**Number of layers as a control of the band gap in MoTeSe (P-3m1)**

The aim is the number of layers that brings the band gap of MoTeSe (P-3m1) to 0.32 eV within 0.02 eV. The calculations use LDA in GPAW with local orbitals. The crystal structures had been relaxed with PBE+D3(BJ) before these calculations. Calculations are available only at 1, 2, 3 and 5 layers.

Starting at 3 layers, we obtain 0.38 eV. A single run leaves the direction open, and the value is above the target. We therefore calculate at 2 layers as well and obtain 0.99 eV.

We reverse direction to 5 layers, since the previous step led away from the target. This gives 0.32 eV. This result lies within the tolerance, which ends the search after three runs.